For WMo5 (C2/m), we seek the biaxial strain in the (100) plane at which the mean nearest-neighbour distance equals 2.6999 Å within 0.0030 Å, using PBEsol calculations in CP2K. For reference, the available settings are 0, +1, +2 and +3 %, and no others.

Starting at 0 %, the calculation gives 2.7208 Å. A value above the target at the outermost setting leaves settings on one side only. The next, +1 %, yields 2.7007 Å. The value of 2.7007 Å at +1 % is close enough to 2.6999 Å, so the search ends here after two runs.